This search aimed to find, among 16 sheets that contain hafnium, one whose ionisation energy came within 0.04 eV of 5.66 eV. Each candidate was calculated in turn with rev-vdW-DF2 using CP2K 2026.2. These calculations were based on structures that had earlier been relaxed with PBE+D3(BJ). For each candidate, the band gap from earlier calculations is collected in the table below.

```
candidate            form  band gap (eV)
HfS2             2 layers           1.19
ZrHfS4           2 layers           1.06
Hf3Se5S          2 layers           0.60
ZrHfSe4          2 layers           0.33
ZrHf2Se4S2   single layer           0.56
ZrHf2Ti2S10  single layer           0.62
ZrHf3S8      single layer           1.19
HfPtS4       single layer           0.87
Zr2HfS6      single layer           1.12
ZrHf2Se6         2 layers           0.37
ZrHfSn2S8        2 layers           1.22
Hf2TiS6      single layer           0.58
Hf3Se2S4     single layer           0.87
ZrHf2Se2S4       2 layers           0.75
HfSe2        single layer           0.62
Hf3TiS8          2 layers           0.59
```

Earlier results for sheets that contain hafnium showed that those with a larger band gap mostly had a higher ionisation energy, and this guided the choice of candidates.

The calculation for ZrHf3S8, the first candidate, gave 6.59 eV. The value exceeded the target, and ZrHf2Se6, whose band gap of 0.37 eV was smaller, was calculated next. It gave 5.70 eV. This crystal therefore matched the target of 5.66 eV, and the search was complete after two runs.